Task: find the biaxial strain in the (0001) plane at which the minimum direct gap of Mg4Zn3O7 (R-3m) reaches 2.52 eV, within 0.01 eV. Calculations use PBEsol in Quantum ESPRESSO. Runs are possible at -3, -2, -1 and 0 % only.

Start at −2 %. Result: 2.48 eV. That is too low. One run does not show which way to go, so a second run is made at −1 %. It gives 2.44 eV.

By a straight line through the last two results, the target lies at about −3.0 %. Closest setting: −3 %. It gives 2.52 eV. This falls within the tolerance, and the search is done.